# Locating a required defect formation energy among cadmium vacancies in crystals that contain tellurium

Which of these 12 cadmium vacancies in crystals that contain tellurium reaches a defect formation energy of 2.00 eV, within 0.03 eV? Candidates are calculated singly with PET-OMAD-S in UPET. Start from outward shift of the neighbours, known for each candidate from earlier calculations.

| candidate | crystal structure | defect | mean outward shift of neighbours (Å) |
|---|---|---|---|
| Cd3Te2Se | Pm | Cd vacancy (site 6 of 6), cell of 23 atoms | -0.188 |
| ZnCdHgTe3 | Imm2 | Cd vacancy, cell of 29 atoms | -0.327 |
| Cd3TeSeS | P3m1 | Cd vacancy (next to 3 S and 1 Se), cell of 23 atoms | -0.089 |
| MgCd4Te4Se | Cm | Cd vacancy (site 2 of 4), cell of 29 atoms | -0.237 |
| CdHg2Te3 | P3m1 | Cd vacancy, cell of 23 atoms | -0.280 |
| Zn5Cd5Te8S2 | Cm | Cd vacancy (site 4 of 5), cell of 39 atoms | -0.269 |
| Zn3BeCd4Te8 | Pm | Cd vacancy (site 4 of 4), cell of 31 atoms | -0.286 |
| Cd8Te3Se5 | Cm | Cd vacancy (site 7 of 8), cell of 31 atoms | -0.211 |
| Zn4Cd4Te7S | Cm | Cd vacancy (site 3 of 4), cell of 31 atoms | -0.256 |
| MgZnCdHgTe4 | I-4 | Cd vacancy, cell of 31 atoms | -0.288 |
| Cd5HgTe3S3 | Pm | Cd vacancy (site 2 of 5), cell of 23 atoms | -0.340 |
| ZnCd4Te5 | R3m | Cd vacancy (site 4 of 4), cell of 29 atoms | -0.258 |

For cadmium vacancies in crystals that contain tellurium, earlier results show that those with a larger outward shift of the neighbours mostly have a higher defect formation energy, so the choice follows outward shift of the neighbours. First, the Cd vacancy in Zn5Cd5Te8S2. Its defect formation energy comes out as 1.90 eV. Since the value is too low, the Cd vacancy in Zn4Cd4Te7S follows, its outward shift of the neighbours being larger at -0.256 Å. It yields 2.00 eV. This is the crystal sought, found after two runs.